Using PBE in the unnamed plane-wave code, the in-plane stress of Ga5InN6 (P3m1) is calculated at several values of the biaxial strain in the (0001) plane until it comes to -3.6 GPa, within 0.4 GPa. Only the following settings can be run: -1, -0.5, +0.5 and +1 %.

Run 1 is at -0.5 %. It gives -1.8 GPa. The value so far is too high. Since more stretching needs more tensile stress, the next setting should lie on the side that corrects this, so the next run uses -1 %. It gives -3.7 GPa. That is close enough to the target -3.6 GPa, and the search ends after two runs.